The target is a mean nearest-neighbour distance of 2.7601 Å ± 0.0400 Å. Among 10 crystals that contain lanthanum, candidates are calculated one by one using r2SCAN (GPAW 26.7.0). The candidates and their known mean atomic mass:

```
candidate,structure,mean atomic mass (u)
LaRhGe3,I4mm,91.94
Li2LaCd,Heusler,66.30
LaI,NiAs type,132.91
LaTiSeO2,P4/mmm,59.55
La3Ru8B6,Fmmm,75.89
LaY2AlO6,R3,43.97
LaFeO3,cubic perovskite,48.55
BaLaPbPO6,F-43m,61.04
LaAl2BiO6,P-3m1,49.78
LaPd3B,Pm-3m,93.80
```

The selection is guided by earlier results for crystals that contain lanthanum: in these, mean atomic mass and mean nearest-neighbour distance mostly increase together.

Starting with LaY2AlO6, the mean nearest-neighbour distance is 2.0664 Å. The result is too low. Next is a crystal with a higher mean atomic mass: La3Ru8B6, with 75.89 u. It gives 2.3305 Å. Linear estimate: mean atomic mass of about 127.81 u. Among the remaining candidates, LaI (132.91 u) is nearest and yields 3.3620 Å. A linear estimate in mean atomic mass gives about 99.64 u. The best match left is LaPd3B (93.80 u), with 2.3808 Å. The search ends without a match. Based on the results so far and the rule guiding the search, the sought crystal should have a mean atomic mass between 93.80 u and 132.91 u, but none of the untried candidates falls in this range. The closest result is that of LaPd3B, with 2.3808 Å.